**Choice of strain along [11-20] under uniaxial stress for a target transverse strain of Hg2TeSe (P3m1)**

The transverse strain of Hg2TeSe (P3m1) should reach 0.8 %, within 0.1 %. The strain along [11-20] under uniaxial stress needed for this is found by PBEsol calculations in VASP. The available settings are limited to -2.4, -1.2, +1.2 and +2.4 %.

At +1.2 %, the first run yields −0.4 %. The current value is too low, and a crystal that is stretched in one direction usually shrinks across it. The search therefore moves to −1.2 %, which yields 0.4 %.

The last two runs, joined by a straight line, point to about −2.4 %. The nearest setting, −2.4 %, gives 0.8 %. This satisfies the target within tolerance, and the search ends.